## Search over share of P replaced by N for a chosen maximum zone-centre vibration frequency of AlGa5As3P3 (Pm)

The question is at which share of P replaced by N the maximum zone-centre vibration frequency of AlGa5As3P3 (Pm) reaches 527.68 cm⁻¹, within 0.40 cm⁻¹. This is answered by calculations with PET-MAD-S 1.6 in UPET. Only a fixed set of settings can be used for the runs, namely 0, 33.3, 66.7 and 100 %.

A first calculation was made at 100 %, giving 538.27 cm⁻¹. The first run was made at an extreme of the available settings, and its result was too high. Only settings on one side therefore remain, so 66.7 % was tried next. This gave 528.60 cm⁻¹. Moving in the same direction, a run at 33.3 % was made, since the last step did not go far enough. It yields 527.69 cm⁻¹. The result is close enough to the target of 527.68 cm⁻¹, and three runs were needed in total.